Out of 15 crystals of space group P-6m2, the search looks for one with a Fermi velocity of 8.7 ×10⁵ m/s ± 0.2 ×10⁵ m/s. Each candidate is calculated in turn with WC in FLEUR. The geometries used here were obtained from an earlier relaxation with PBEsol. The mean atomic mass of each candidate is already known and is listed below.

| candidate | mean atomic mass (u) |
|---|---|
| HfMoN2 | 75.6 |
| Al3Rh | 46.0 |
| Cu3Ru | 72.9 |
| ZrTiN2 | 41.8 |
| AgAu2Bi | 177.7 |
| W2SiGe | 117.1 |
| WMoN2 | 77.0 |
| ZrGeN2 | 48.0 |
| Cu3Pt | 96.4 |
| TiAlW | 86.2 |
| NbAlC2 | 36.0 |
| TaNbN2 | 75.5 |
| TaAlW | 130.6 |
| TiMoN2 | 43.0 |
| ZrTaC2 | 74.0 |

The search draws on a tendency seen in earlier results for crystals of space group P-6m2, where those with a higher mean atomic mass mostly also have a higher Fermi velocity.

The first candidate is TaAlW, with a Fermi velocity of 4.9 ×10⁵ m/s. This result is too low. A crystal with a higher mean atomic mass is therefore next. This is AgAu2Bi, with a mean atomic mass of 177.7 u. It gives 8.6 ×10⁵ m/s. The result is close enough to 8.7 ×10⁵ m/s, so this is the crystal that was looked for. The search took two runs.